Finding the biaxial strain in the (001) plane at which ZnSe (zinc blende) reaches a target phonon-limited electron mobility at 300 K

Calculations with PBEsol in Quantum ESPRESSO were used to determine the biaxial strain in the (001) plane at which ZnSe (zinc blende) attains a phonon-limited electron mobility at 300 K of 783.9 cm²/(V s), within 3.0 cm²/(V s). For the mobility, the bands were fitted to HSE06 in VASP, and the electron–phonon couplings come from a GGA in Quantum ESPRESSO. Within this study, runs can be made at -2, -1, 0, +1 and +2 % and at no other setting.

Our initial setting of 0 % gives 793.5 cm²/(V s). Being too high, the result alone does not indicate the way to go, so we tried -1 % next and obtained 808.6 cm²/(V s). From a straight line through the two most recent points, the target lies at roughly +0.6 %. At +1 %, the closest setting available, we obtain 783.2 cm²/(V s). Since this result is within the tolerance, no further runs were needed. In total, the search took three runs.

For completeness, the table below gives every run described above in chronological order.

```
strain (%)  electron mobility at 300 K (cm²/(V s))
0                                            793.5
-1                                           808.6
1                                            783.2
```